At which biaxial strain in the (0001) plane does the band gap of CrSe2 (P6_3/mmc) reach 1.97 eV, within 0.02 eV? This is answered by calculations with PBE0 in PySCF. Before these calculations, the crystal structures had been relaxed with rev-vdW-DF2. The possible settings for a run are limited to -2, -1, 0, +1 and +2 %, so the answer has to be found among these values.

The first run, at 0 %, gives 1.82 eV. This is too low. One run does not show which way to move, so a second run is made at +1 %. It gives 1.68 eV.

From the last two results a linear estimate of -1.1 % follows. The nearest available setting to this is -1 %, which gives 1.98 eV. With this the target of 1.97 eV is met within the tolerance, and the search is complete.